### Searching for a wanted minimum direct gap across crystals of two elements

The task is to pick, from 10 crystals of two elements, a crystal whose minimum direct gap is 2.0 eV, give or take 0.1 eV. Each candidate is calculated in turn with LDA, using Elk 10.4.9. The crystal structures used here were relaxed beforehand with a different method, r2SCAN+rVV10.

The table below lists the mean atomic mass of each candidate, which is already known:

| candidate | mean atomic mass (u) |
|---|---|
| MoSe2 (P6_3/mmc) | 85 |
| GeO (P4/nmm) | 44 |
| AlN (P-6m2) | 20 |
| SiS2 (CdI2 type) | 31 |
| MoO3 (P2_1/m) | 36 |
| TlI (rock salt) | 166 |
| SnS2 (CdI2 type) | 61 |
| PbSe (P4/nmm) | 143 |
| BN (P-6m2) | 12 |
| PbS (Cmcm) | 120 |

Earlier calculations on crystals of two elements show a trend that guides our choice: crystals of this kind with a higher mean atomic mass mostly have a smaller minimum direct gap.

We begin the search with SiS2. The result is 1.8 eV. Too low, so next comes AlN with a lower mean atomic mass of 20 u, giving 2.0 eV. The calculation for AlN gives 2.0 eV, which is close enough to 2.0 eV. We are done after two runs.